Finding the pressure that gives LaCdCuAu (F-43m) a set Fermi velocity

At which pressure would the Fermi velocity of LaCdCuAu (F-43m) come to 4.720 ×10⁵ m/s, within 0.008 ×10⁵ m/s? We answered this with vdW-DF-cx runs in SIESTA 5.4.2. The geometries used here came from an earlier relaxation with PBEsol. The available runs covered 0, 2, 4, 6 and 8 GPa and no other settings.

The search began at 0 GPa, with a result of 4.562 ×10⁵ m/s. Because the first run, at an extreme setting, already gave a value that was too low, the search could only move in one direction. 4 GPa came next and gave 4.659 ×10⁵ m/s. Following a straight line through the previous two runs to about 6.5 GPa, we ran at the nearest setting, 6 GPa, and obtained 4.703 ×10⁵ m/s. Moving further in the same direction, we ran at 8 GPa and obtained 4.744 ×10⁵ m/s. The target of 4.720 ×10⁵ m/s fell between the results of two adjacent settings, 6 GPa and 8 GPa. Neither was within the tolerance, so the search found no setting. The closest result, 4.703 ×10⁵ m/s, came from 6 GPa. A linear estimate placed the target near 6.8 GPa.